## The elastic constant C44 of crystals that contain carbon and a search for a target value

The question is which of 12 crystals that contain carbon has an elastic constant C44 of 166.3 GPa, within 4.0 GPa. The elastic constant C44 is calculated for one candidate at a time, with r2SCAN in the unnamed code. The table below gives the formation energy for each candidate. These values come from earlier calculations.

| candidate | structure | formation energy (eV/atom) |
|---|---|---|
| Nb4C3N | Pm-3m | -0.80 |
| Mo2AlC | P-6m2 | -0.11 |
| HfTaC2 | P4/mmm | -0.96 |
| TiTaC2 | P4/mmm | -0.96 |
| NbV3C4 | Pm-3m | -0.55 |
| Ta3WC2 | P3m1 | -0.56 |
| NbAlMoC | P-6m2 | -0.41 |
| Hf2TiC3 | P-3m1 | -1.07 |
| WMoC | P3m1 | -0.05 |
| Si2SnC | P31m | 0.34 |
| Hf2TaC2N | P-3m1 | -1.33 |
| ThAl4C4 | I4/m | -0.39 |

Within crystals that contain carbon, crystals with a higher formation energy mostly show a lower elastic constant C44. This comes from earlier results. It guides which candidate we try.

NbV3C4 is the first candidate. It gives an elastic constant C44 of 200.0 GPa. The value is too high. We therefore choose a crystal with a higher formation energy. That crystal is Mo2AlC, with -0.11 eV/atom. It gives 167.1 GPa. This value is close enough to 166.3 GPa. The search is complete after two runs.